# Finding the share of Si replaced by Ge at which Si3N4 (P6_3/m) has the desired volume per atom

At what share of Si replaced by Ge does the volume per atom of Si3N4 (P6_3/m) reach 10.727 Å³, within 0.100 Å³? This is determined by calculations with PBEsol in the unnamed plane-wave code. Calculations are possible at 0, 16.7, 50, 83.3 and 100 % and at no other settings.

At 83.3 %, the first calculation yields 12.047 Å³. The value is too high, but a single run does not indicate the direction. A second run at 100 % gives 12.386 Å³.

The last two runs, joined by a straight line, point to about 18 %. At 16.7 %, the nearest setting available, the result is 10.769 Å³. The result lies within the tolerance of the target value, so the search is complete after three runs.

The runs described above are tabulated here in chronological order.

```
share replaced (%)	volume per atom (Å³)
83.3	12.047
100	12.386
16.7	10.769
```